Using VASP with G0W0@r2SCAN, we change the biaxial strain in the (0001) plane for ZrS2 (R-3m) until its band gap lies within 0.006 eV of 1.955 eV. Before the property calculations, each structure was relaxed with r2SCAN+D3(BJ). The available settings are -1, -0.5, 0, +0.5 and +1 %, and no others.

We start at -1 % and obtain 1.839 eV. Since the first run, at an extreme setting, came out too low, the search can only move in one direction. 0 % is next and yields 1.905 eV. The step was in the right direction but fell short. Continuing to +1 % gives 1.957 eV. That meets the target 1.955 eV within the tolerance. Search complete after three runs. For exactly 1.955 eV, interpolation between the runs suggests about +0.962 %.

For reference, the following table collects the runs described above in the order in which they were made.

| strain (%) | band gap (eV) |
|---|---|
| -1 | 1.839 |
| 0 | 1.905 |
| 1 | 1.957 |